# Finding the pressure that gives W2SeS3 (P3m1) a chosen band gap

The question here is which pressure sets the band gap of W2SeS3 (P3m1) to 1.840 eV, within 0.010 eV, and we answer it with PBEsol0 calculations in PySCF. For the structures, we rely on a prior relaxation with PBE+D3(BJ). Calculations are possible at 0, 1.5, 3 and 4.5 GPa and at no intermediate or further settings.

A first calculation at 0 GPa gives 1.953 eV. A first result above the target at the outermost setting leaves only one direction open. The search therefore turns to 1.5 GPa and finds 1.839 eV.

This is close enough to the target of 1.840 eV, which ends the search after two runs. An interpolation between the runs places exactly 1.840 eV at about 1.49 GPa.